This section looks for the strain along [1-100] under uniaxial stress at which the minimum direct gap of GaInP2 (P3m1) is 1.274 eV, within 0.004 eV. All runs use HSE06@PBE in GPAW. Relaxation of the structures had been done with PBE in advance. The accessible settings are limited to -3, -2, -1 and 0 %, and no intermediate values can be run.

The search starts at 0 %, which gives 1.295 eV.

With the first run at the end of the available range and its result too high, all remaining candidates lie on one side. -2 % is tried next and gives 1.246 eV.

Drawing a straight line through the last two results points to about -0.9 %. At -1 %, the nearest setting available, the result is 1.275 eV.

That result lies within the tolerance, so the search stops here after three runs.